## Using the biaxial strain in the (001) plane to reach a given band gap for SiO2 (C2)

The task is to find the biaxial strain in the (001) plane at which SiO2 (C2) has a band gap of 5.510 eV, within 0.020 eV. The calculations are carried out with PBE in VASP 6.6.1. Calculations are possible at -1, 0, +1 and +2 %, but not at any setting in between.

Starting at 0 %, we obtain 5.638 eV. This lies above the target, and one point alone does not tell us which way to move. At +2 % we obtain 5.469 eV. The target lies between the results at 0 % and +2 %, so the next run is at +1 %, between the two. It gives 5.562 eV. The target of 5.510 eV lies between the results for +1 % and +2 %, which are neighbouring settings, but neither result falls within the tolerance. The closer of the two is +2 %, with 5.469 eV. A straight line between the two results would reach the target at about +1.6 %.

The following table gathers the runs described above, listed in the order they were done.

| strain (%) | band gap (eV) |
|---|---|
| 0 | 5.638 |
| 2 | 5.469 |
| 1 | 5.562 |